Crystals that contain tantalum: selecting by volume per atom

Question: which of 12 crystals that contain tantalum has a volume per atom of 12.817 Å³, within 0.400 Å³? The volume per atom is calculated with r2SCAN+rVV10 in VASP 6.6.1, one candidate at a time. For each candidate the mean atomic mass is available in advance:

| candidate | structure | mean atomic mass (u) |
|---|---|---|
| ZrTaSe4 | P-3m1 | 98.0 |
| TaMo3N2 | C2/m | 82.8 |
| TaAlRu2 | Heusler | 102.5 |
| Ta3Pb | Pm-3n | 187.5 |
| TaPtSe4 | P2/m | 115.3 |
| Ta2Mo2Te7Se | Pm | 127.2 |
| TaNb2MoC2 | P3m1 | 81.1 |
| TaWMo2Se8 | Cm | 99.0 |
| Ta3C2 | R-3m | 113.4 |
| TaWS4 | P-6m2 | 82.2 |
| TaNbP2 | Pmm2 | 84.0 |
| Ta2O5 | Cm | 63.1 |

Earlier results for crystals that contain tantalum show a trend. Those with a higher mean atomic mass mostly have a larger volume per atom. This guides the choice.

1. The search begins with TaAlRu2, whose volume per atom is 14.477 Å³.
2. The last result is too high. So a crystal with a lower mean atomic mass is next: ZrTaSe4, with 98.0 u. It gives 23.840 Å³.
3. The result for ZrTaSe4 moved away from the target. This goes against the rule of thumb. So the mean atomic mass is not all that counts. The search goes on. Since the result is too high, the next candidate has a lower mean atomic mass. This is Ta2O5, with 63.1 u. Its result: 12.729 Å³.

The result is within the tolerance. The search ends with this crystal.